# Searching crystals that contain calcium for a chosen band gap

This example searches 14 crystals that contain calcium for a band gap of 2.3 eV, within 0.2 eV. Using VASP 6.6.1 with HSE06, we calculate the candidates one by one. These calculations start from structures that had been relaxed with PBEsol, not with the method used for the values themselves.

Each candidate's mean atomic mass is known in advance. The values are as follows.

| candidate | mean atomic mass (u) |
|---|---|
| Ca4ZrHf3Te12 (P-1) | 115.9 |
| Ca2ScTaO6 (P4/mmm) | 40.2 |
| CaAuAs (P6_3/mmc) | 104.0 |
| CaCu2GeTe4 (Ama2) | 93.8 |
| BaCaHf2O6 (Pm) | 63.0 |
| SrCaO2 (P4/mmm) | 39.9 |
| Ca2TiSnO6 (P4mm) | 34.3 |
| SrCaTi2O6 (Fm-3m) | 31.9 |
| CaSc2Si2 (P4mm) | 37.2 |
| SrCaAsBr (P4/mmm) | 70.6 |
| Ca2Hf2S3O3 (Fmm2) | 58.1 |
| Ca2ScNbO6 (P4/mmm) | 31.4 |
| CaPbS2 (R-3m) | 77.8 |
| CaMgZn4As4 (P2/m) | 62.6 |

The choice is guided by earlier results for crystals that contain calcium. In these, a higher mean atomic mass mostly comes with a smaller band gap.

Our first choice is BaCaHf2O6, and its band gap turns out to be 5.1 eV. Too high. CaAuAs, with a higher mean atomic mass of 104.0 u, comes next. It yields 0.0 eV. A straight line through the last two results puts the target at a mean atomic mass of about 85.5 u. Of the remaining candidates, CaPbS2 comes nearest, with 77.8 u, and gives 2.4 eV. Since the result lies within the tolerance of the target, this is the crystal we were searching for.